Which of 8 crystals that contain oxygen has a refractive index of 1.380, within 0.030? The refractive index is calculated with r2SCAN in the unnamed code, one candidate at a time. The table below lists the minimum direct gap for each candidate, taken from earlier calculations.

```
candidate          minimum direct gap (eV)
TiSi3O8 (C2/m)                         2.2
Sc2Si2O7 (P2_1/m)                      5.1
Sc3GaO6 (R-3)                          4.9
SrHfO3 (R-3c)                          4.7
SiO2 (P6_522)                          6.5
CaSO4 (F-43m)                          5.7
ThTi2O6 (C2/m)                         3.7
ScAlSb2O6 (R3m)                        3.8
```

Among crystals that contain oxygen, a larger minimum direct gap mostly goes with a lower refractive index, according to earlier results. This helps us choose the next candidate.

A calculation for TiSi3O8 comes first and yields 2.049. This is too high, so we turn to a crystal with a larger minimum direct gap: Sc3GaO6, with 4.9 eV. It gives 2.042. We are above the target, so we move to SiO2, with a larger minimum direct gap of 6.5 eV. Its result is 1.391. The result fits the target of 1.380, so this is the crystal we wanted. In all, the search took three runs.